## Target mean nearest-neighbour distance of HgTe (zinc blende): determination of the required share of Hg replaced by Mg

The share of Hg replaced by Mg at which the mean nearest-neighbour distance of HgTe (zinc blende) reaches 2.7634 Å within 0.0007 Å is sought. It is determined by LDA calculations with VASP. Only 0, 25, 50, 75 and 100 % are supported as settings for new runs.

The first run, at 25 %, gives 2.7777 Å.
The value is too high. To find which way to go, a run at 50 % is made, giving 2.7691 Å.
A straight line through the last two runs reaches the target at about 67 %. The nearest available setting is 75 %, which gives 2.7652 Å.
Not far enough yet. The next run is made further on, at 100 %, and gives 2.7635 Å.
Since the target is reached within the tolerance, the search is complete.

The table below gives every run described above, in the sequence in which the runs were carried out.

| share replaced (%) | mean nearest-neighbour distance (Å) |
|---|---|
| 25 | 2.7777 |
| 50 | 2.7691 |
| 75 | 2.7652 |
| 100 | 2.7635 |